Matching a target mean nearest-neighbour distance within crystals of three elements

The task is to find, among 13 crystals of three elements, one with a mean nearest-neighbour distance of 2.5455 Å, to within 0.0400 Å. Each candidate needs its own MS0 calculation in VASP 6.6.1.

For each candidate you already know the mean atomic mass, as listed here.

| candidate | mean atomic mass (u) |
|---|---|
| Si5GeSn2 (Cmm2) | 56 |
| TaNbN2 (P-6) | 75 |
| Li3PS4 (I-42m) | 23 |
| AgBiTe2 (P4/mmm) | 143 |
| HfTi3Se8 (P1) | 79 |
| P2SeO2 (I4/mmm) | 35 |
| Bi2SeO2 (I4/mmm) | 106 |
| InAu2Pd (P4/mmm) | 154 |
| NiPd3Si8 (Pm-3m) | 50 |
| Ba2AuSb (Heusler) | 148 |
| Hf2GaC (P6_3/mmc) | 110 |
| InAu2Sn (P-6m2) | 157 |
| KTaO3 (cubic perovskite) | 54 |

Earlier results for crystals of three elements show that a higher mean atomic mass mostly goes with a larger mean nearest-neighbour distance. We use this to choose the next candidate.

For P2SeO2, the first candidate, you obtain 2.1904 Å. To raise the value, you take HfTi3Se8, with a higher mean atomic mass (79 u), and obtain 2.5712 Å. With 2.5712 Å, HfTi3Se8 is close enough to 2.5455 Å, and you stop after two runs.